At which pressure does the lattice parameter a of AlNi (CsCl type) come to 2.8607 Å, within 0.0020 Å? This is answered with calculations using PBE in VASP 6.6.1. At settings other than 0, 1.5, 3 and 6 GPa, no runs could be done.

At 0 GPa, the first calculation gives 2.8932 Å. Up to this point the value was too high. It is known that pressure usually shortens the lattice parameters, so the search moved to 1.5 GPa and obtained 2.8843 Å. The last two runs give a linear estimate of about 5.5 GPa. The nearest setting to this is 6 GPa, where the result is 2.8596 Å. This is within the tolerance, so the search ended after three runs.

The complete set of runs, in the order in which they were made, is shown in the table below.

| pressure (GPa) | a (Å) |
|---|---|
| 0 | 2.8932 |
| 1.5 | 2.8843 |
| 6 | 2.8596 |